## Pressure required for a target volume per atom in TiSnS4 (P3m1)

For TiSnS4 (P3m1), the pressure that gives a volume per atom of 20.07 Å³ within 0.05 Å³ is determined with PBE+D3(BJ), using GPAW 26.7.0. Runs are possible only at the following settings: 0, 0.5, 1, 1.5 and 2 GPa.

At 0 GPa, a value of 20.59 Å³ is obtained in the first run.

Because pressure lowers the volume per atom, and the value so far is too high, the search was moved to 1 GPa. A value of 20.05 Å³ was found.

The target of 20.07 Å³ is thereby met within the tolerance. No further runs are needed.